For FeTe (Cmme), the question was at which biaxial strain in the (001) plane its density would equal 6.784 g/cm³, to within 0.020 g/cm³. Runs with rev-vdW-DF2 in VASP were made to answer it. Runs could be performed only at -2.4, -1.2, 0, +1.2 and +2.4 %.

The search began at 0 %, which gave 6.978 g/cm³. The result up to this point had been too high. As stretching a crystal usually lowers its density, +1.2 % lay on the side that should correct this, and it gave 6.875 g/cm³. A straight line through the last two runs reached the target at about +2.3 %. The nearest available setting was +2.4 %, which gave 6.771 g/cm³. That value was close enough to 6.784 g/cm³, and no further runs were made. In total the search took three runs.